We seek the biaxial strain in the (001) plane at which Mg3As2 (Pn-3m) has a volume per atom of 24.02 Å³, within 0.04 Å³. The answer comes from LDA calculations in SIESTA. The available settings are 0, +0.8, +1.6 and +2.4 %. No others can be used.

The search begins at 0 %, with a result of 23.26 Å³. The current result is too low. Because stretching a crystal usually gives it more volume, the search turned to +0.8 %, which gave 23.51 Å³. Drawing a straight line through the last two results gives about +2.43 %. The run at +2.4 %, the nearest setting, yields 24.00 Å³. The result lies within the tolerance. No further runs are needed.